Search over biaxial strain in the (0001) plane for a chosen c-axis Drude plasma energy of PdTe2 (CdI2 type)

The target is a c-axis Drude plasma energy of 5.214 eV for PdTe2 (CdI2 type), with a tolerance of 0.010 eV. The setting varied is the biaxial strain in the (0001) plane. Each run uses PBEsol in GPAW. Calculations are available only at -1, 0, +1 and +2 %.

A first calculation at 0 % yields 5.418 eV. The result is too high. A single run cannot show the direction. The next run is at −1 %, and it gives 5.512 eV. A straight line through the last two runs reaches the target at about +2.2 %. The nearest available setting is +2 %. It gives 5.212 eV. The tolerance is met. The search took three runs in total.